### Finding the biaxial strain in the (001) plane that gives NaLaRu2O6 (I-42m) the wanted in-plane stress

I looked for the biaxial strain in the (001) plane that brings the in-plane stress of NaLaRu2O6 (I-42m) to 2.5 GPa, within 0.5 GPa, using PBE in Quantum ESPRESSO 7.5. Keep in mind that runs are only possible at -1.6, -0.8, +0.8 and +1.6 %, so the answer has to be one of those settings.

I started at +1.6 % and got 4.3 GPa. As the value is too high and more stretching needs more tensile stress, the search shifts to +0.8 %. That run gave 2.2 GPa. That sits within the tolerance of the target, so no further runs are needed. Total: two runs. Between the calculated settings, interpolation puts exactly 2.5 GPa at around +0.914 %.